The biaxial strain in the (001) plane at which Ba2ZrSnO6 (P4/mmm) reaches a given minimum direct gap

The question here is what biaxial strain in the (001) plane brings the minimum direct gap of Ba2ZrSnO6 (P4/mmm) to 2.276 eV, within 0.010 eV. Runs with PBE in the unnamed code are used to find it. Within this data set, results can only be looked up at -1.2, 0, +1.2 and +2.4 %.

The first run, at 0 %, gives 2.364 eV. Since the value is too high and the direction is not yet known, a second run is made at +2.4 %. The result is 2.173 eV. Drawing a straight line through the last two results puts the target near +1.1 %. The closest setting that can be used is +1.2 %, and it gives 2.271 eV. The result is within the tolerance, so the search stops here.